## Finding the strain along [100] under uniaxial stress that gives Pt2SiGe (Pmc2_1) a chosen density

Here the strain along [100] under uniaxial stress serves as the setting to be tuned. The goal is a density of 13.053 g/cm³ for Pt2SiGe (Pmc2_1), within 0.005 g/cm³, as calculated with PBEsol in VASP 6.6.1. Runs could be carried out at -1.6, -0.8, 0, +0.8 and +1.6 % and at no other setting.

A first calculation is made at 0 %. It yields 13.100 g/cm³. It is known that stretching a crystal usually lowers its density. With the current value too high, this fixes the side on which the next setting lies. The run at +0.8 % gave 13.074 g/cm³. A linear estimate from the last two results points to about +1.45 %. The run at +1.6 %, the closest available setting, gives 13.050 g/cm³. The result meets the target of 13.053 g/cm³ within the tolerance. No further run is needed, and the search ends after three runs.